Finding the share of Se replaced by Te that gives GaSe (R3m) a target lattice parameter c

We want the lattice parameter c of GaSe (R3m) to come to 8.617 Å, give or take 0.008 Å, and we look for the share of Se replaced by Te that does this. Each run is an rVV10 calculation in the unnamed code. Our choice is restricted to 0, 25, 50, 75 and 100 %, because these are the only settings at which a run can be done.

Our first calculation is at 25 %. It gives 8.470 Å. The value is below the target, but one run does not show the direction. So we try 75 %, which gives 8.641 Å. The runs at 25 % and 75 % enclose the target. The next one, at 50 %, gives 8.620 Å. This matches the target of 8.617 Å within the tolerance, so the search stops after three runs.